The task is to find the pressure that brings the mean nearest-neighbour distance of LuAuSn (half-Heusler) to 2.8552 Å, within 0.0020 Å. Each run is a calculation with PBE in GPAW 26.7.0. Runs are possible only at the settings 0, 1, 2 and 3 GPa.

We begin at 0 GPa. The result is 2.8829 Å. We have a value that is too high. It is known that pressure usually brings the atoms closer together. That points the search toward 1 GPa. With 1 GPa we obtain 2.8719 Å. That step was in the right direction, but too short. The next run is at 2 GPa. It yields 2.8615 Å. We draw a straight line through the last two results. It meets the target near 2.6 GPa. We run at 3 GPa, the closest setting, and get 2.8517 Å. No available setting meets the tolerance. The target 2.8552 Å falls between the results for 2 GPa and 3 GPa, which are neighbours. We report 3 GPa as the closest, giving 2.8517 Å. Linear interpolation puts the target near 2.6 GPa.